For InCu6Sn (P4/mmm), the biaxial strain in the (001) plane is sought at which the density equals 8.74 g/cm³ within a tolerance of 0.01 g/cm³. The calculations use PBE in VASP. At settings other than -1, -0.5, 0, +0.5 and +1 %, no runs could be done.

The first run, at 0 %, gives 8.78 g/cm³. The current result is too high, and stretching a crystal usually lowers its density. This fixes the side on which the next setting is chosen. At +1 % the calculation gives 8.71 g/cm³.

Drawing a straight line through the two most recent results gives an estimate of about +0.57 %. At the nearest available setting, +0.5 %, the value is 8.74 g/cm³. Since this value satisfies the tolerance, the search terminates after three runs.